## Looking for the right minimum direct gap among films with (0001) faces

Calculations with PBEsol in VASP 6.6.1 are made one candidate at a time, to find which of 13 films with (0001) faces has a minimum direct gap of 3.6 eV, within 0.1 eV. Earlier calculations already give the mean nearest-neighbour distance of each candidate, as the table shows.

```
candidate        crystal structure                    film  mean nearest-neighbour distance (Å)
Sc2O3(0001)                   R-3c                   7.1 Å                               2.0248
Y2O3(0001)                    R-3c                   7.5 Å                               2.1452
MgTiO3(0001)                     –  9 Å, Mg at the surface                               1.8883
Mg2Pt3O8(0001)                R-3m                   4.8 Å                               1.9422
InCu3O2(0001)                 R-3m                  13.0 Å                               1.9311
AlInTe3(0001)                  R-3                  19.5 Å                               2.7985
Te(0001)                    P3_221                   6.0 Å                               3.0313
In2O3(0001)                   R-3c                   9.7 Å                               2.0827
Si15P2N18(0001)                  –   7 Å, P at the surface                               1.7133
Na3Sb(0001)               P6_3/mmc                   9.5 Å                               3.0825
Li3Bi(0001)               P6_3/mmc                  16.9 Å                               2.7223
MgSnO3(0001)                   R-3                  18.8 Å                               2.0195
Al2O3(0001)                 P3_121                   5.5 Å                               1.6963
```

Among films with (0001) faces, a larger mean nearest-neighbour distance has mostly gone together with a smaller minimum direct gap in earlier results, and that pattern guides the search. The first candidate is AlInTe3(0001), and its minimum direct gap comes out as 0.4 eV. Since the value is below the target, Si15P2N18(0001) follows, its mean nearest-neighbour distance of 1.7133 Å being smaller. It returns 1.7 eV. To bring the value up, a crystal with a smaller mean nearest-neighbour distance is chosen: Al2O3(0001), at 1.6963 Å. It gives 3.6 eV. That matches the target of 3.6 eV, so this crystal is the one sought.